**Searching films with (110) faces for a wanted ionisation energy**

The task: among 8 films with (110) faces, find a crystal with an ionisation energy of 6.926 eV, within 0.070 eV. The unnamed code with r2SCAN calculates one candidate after another.

The table below lists the band gap of every candidate, taken from earlier calculations.

<table>
<tr><th>candidate</th><th>crystal structure</th><th>film</th><th>band gap (eV)</th></tr>
<tr><td>NaLuSeS(110)</td><td>I4_1md</td><td>11.9 Å</td><td>2.53</td></tr>
<tr><td>KCl(110)</td><td>rock salt</td><td>11.3 Å</td><td>5.12</td></tr>
<tr><td>InSb(110)</td><td>zinc blende</td><td>13.9 Å</td><td>0.80</td></tr>
<tr><td>SrF2(110)</td><td>fluorite</td><td>8.2 Å</td><td>6.37</td></tr>
<tr><td>TaAgS3(110)</td><td>Cmcm</td><td>13.0 Å</td><td>0.26</td></tr>
<tr><td>HfO2(110)</td><td>P4_2/mnm</td><td>6.9 Å</td><td>4.55</td></tr>
<tr><td>BeSe(110)</td><td>zinc blende</td><td>20.1 Å</td><td>2.81</td></tr>
<tr><td>GaAlAs2(110)</td><td>I-42d</td><td>14.0 Å</td><td>1.15</td></tr>
</table>

Earlier results for films with (110) faces guide the search. In these crystals, the ionisation energy is mostly higher when the band gap is larger.

The first candidate, InSb(110), gives 4.738 eV. A larger band gap should raise the value, so we try SrF2(110) (6.37 eV) and find 6.924 eV. With this result, the search has found the crystal it needs.